Searching crystals that contain scandium for a target shear modulus

Among 12 crystals that contain scandium, we look for a crystal whose shear modulus equals 56.4 GPa within 4.0 GPa. Each candidate is calculated in turn with MACE-MPA-0 in MACE 0.3.16.

The following table gives the volume per atom of each candidate as obtained in earlier calculations.

```
candidate,volume per atom (Å³)
ScAl (CsCl type),19.56
ScIn2N3 (P-3m1),12.50
ScGa3Cu4O8 (P-3m1),11.96
YScInN3 (Pmmm),13.10
ScAlO3 (R3),10.26
ScZn2PN4 (I-4),11.57
ScGa4InN6 (P3m1),12.81
Sc5AlN6 (C2/m),11.04
ScNiAu2O4 (P-3m1),13.20
Sc2CdSi2O8 (P-3c1),14.67
Sc2CdSnO6 (P-6m2),13.65
Sc2GeO5 (C2/c),13.03
```

Earlier results for crystals that contain scandium show that those with a larger volume per atom mostly have a lower shear modulus, and this trend guides the choice among the candidates.

The first candidate, ScZn2PN4, gives 67.7 GPa. The value exceeds the target, and we choose ScIn2N3, whose volume per atom is larger at 12.50 Å³. It gives 94.1 GPa. The result for ScIn2N3 moves away from the target, against the rule of thumb, so volume per atom alone does not determine the outcome. We continue the search. To bring the value down, we select Sc2CdSi2O8, whose volume per atom of 14.67 Å³ is larger, and obtain 22.8 GPa. The straight line through the last two results meets the target at a volume per atom of about 13.65 Å³, so Sc2CdSnO6, with 13.65 Å³, comes next. It gives 20.0 GPa. The calculation for Sc2CdSnO6 runs against the rule of thumb and moves away from the target, so factors besides volume per atom play a role. We continue. To bring the value up, we select ScGa4InN6, whose volume per atom of 12.81 Å³ is smaller, and obtain 56.6 GPa. This crystal therefore matches the target of 56.4 GPa, and the search stops after five runs.